The aim was to identify the thickness of a film with (001) faces at which TiNiSi (Pnma) has a surface energy of 2.916 J/m², within 0.002 J/m². To this end, PBEsol calculations were carried out with GPAW. Only the settings 3.5, 7, 10.4 and 13.9 Å could be sampled in the calculations.

The first calculation, performed at 13.9 Å, yielded 2.921 J/m². The first run sat at the edge of the available settings and exceeded the target. The search therefore moved inward to 7 Å, where the result was 2.869 J/m². The runs at 7 Å and 13.9 Å lie on either side of the target. An intermediate setting, 10.4 Å, was therefore used, and 2.915 J/m² was obtained. The deviation from the target of 2.916 J/m² is smaller than the tolerance, and the search was stopped at this point.

For reference, the runs discussed above are tabulated below in the order in which they were made.

```
thickness (Å)  surface energy (J/m²)
13.9                           2.921
7                              2.869
10.4                           2.915
```